Finding the strain along [001] under uniaxial stress that gives WSiGe (Cm) a chosen transverse strain

Which strain along [001] under uniaxial stress gives WSiGe (Cm) a transverse strain of -0.202 %, within 0.030 %? We answer this with PBEsol calculations in VASP 6.6.1. The answer has to come from a fixed set of settings, because runs are possible only at -1.6, -0.8, +0.8 and +1.6 %.

We start with -1.6 % and obtain 0.315 %.
So far the result is too high. We know that a crystal that is stretched in one direction usually shrinks across it. This points us to -0.8 %, and the run there gives 0.153 %.
If we draw a straight line through the last two results, it hits the target near +0.95 %. At +0.8 %, the nearest setting, we obtain -0.147 %.
The last step goes the right way but not far enough, so we move on to +1.6 %. It gives -0.291 %.
We find no setting within the tolerance. The results for +0.8 % and +1.6 % enclose the target, -0.202 %, and +0.8 % lies closest at -0.147 %. Drawing a straight line between the two, we estimate the target at about +1.11 %.